Let us find, among 16 crystals that contain aluminium, one whose shear modulus is 147.29 GPa within 3.00 GPa. We calculate the candidates one by one with PET-OMat-S in UPET 0.3.1. We start from the formation energy of the candidates, which earlier calculations provide:

| candidate | structure | formation energy (eV/atom) |
|---|---|---|
| Al6As4PN | Pmm2 | -0.530 |
| Al2Pt | I4/mcm | -0.715 |
| Y2AlAg5 | R-3m | -0.282 |
| TiTa2Al9 | Fmmm | -0.348 |
| Al4NiPt2Ru | Cmmm | -0.838 |
| Al10NiW | P312 | -0.106 |
| Al2GaTlBAs5 | R3m | -0.056 |
| ScAl2InN4 | P-42m | -1.050 |
| AlGa2In2P5 | I-4m2 | -0.371 |
| TiAlIrRu | P4mm | -0.895 |
| ScAlGa2N4 | Pm | -0.990 |
| Ti4AlPbC2 | P-6m2 | -0.654 |
| Ti3CrAlN5 | Cm | -1.375 |
| Al3CoNiPt | P4mm | -0.724 |
| Al8CoNi4Rh | P2/m | -0.669 |
| Al6Co2NiPtRh2 | Imm2 | -0.798 |

For crystals that contain aluminium, earlier results show the formation energy and the shear modulus mostly moving in opposite directions, so a higher formation energy suggests a lower shear modulus. That guides our choice.

The first candidate is ScAlGa2N4. Its shear modulus comes out as 79.88 GPa. This is too low, so a crystal with a lower formation energy is chosen next: Ti3CrAlN5, with a formation energy of -1.375 eV/atom. It gives 148.09 GPa. This crystal fits the target, and the search is done.